Finding the thickness of a film with (11-20) faces that sets the ionisation energy of In2AsP (P3m1)

The target is an ionisation energy of 5.77 eV for In2AsP (P3m1), with a tolerance of 0.02 eV. The thickness of a film with (11-20) faces is varied, and each setting is calculated with HSE03 in VASP 6.6.1. Before these calculations, the structures had been relaxed with PBE. Only the values 4.3, 6.4, 8.6 and 10.7 Å can be sampled in the calculations.

The search begins at 8.6 Å, which gives 5.53 eV. The result is below the target. A single run cannot show the direction, so the next run is at 10.7 Å. It gives 5.42 eV. The direction was wrong. A run on the other side, at 4.3 Å, gives 5.76 eV. This value is close enough to the target. The search is complete after three runs.